## Dependence of the density of YNbO4 (P2_1/c) on the biaxial strain in the (100) plane and choice of a working point

We look for the biaxial strain in the (100) plane that brings the density of YNbO4 (P2_1/c) to 5.316 g/cm³ within 0.005 g/cm³, calculating with PBEsol in VASP 6.6.1. Within this protocol, a run can be made at each of -1.5, -1, -0.5 and 0 %, and at no setting outside this list.

At 0 %, the starting point, the calculation gives 5.253 g/cm³.

The value so far is too low. Since stretching a crystal usually lowers its density, the next run moves to -0.5 %, which gives 5.283 g/cm³.

A straight line through the last two runs reaches the target at about -1.05 %. The nearest available setting is -1 %, which gives 5.314 g/cm³.

With this the target of 5.316 g/cm³ is met within the tolerance, and the search is complete.

Each run mentioned above appears once in the table below, in the order of execution.

| strain (%) | density (g/cm³) |
|---|---|
| 0 | 5.253 |
| -0.5 | 5.283 |
| -1 | 5.314 |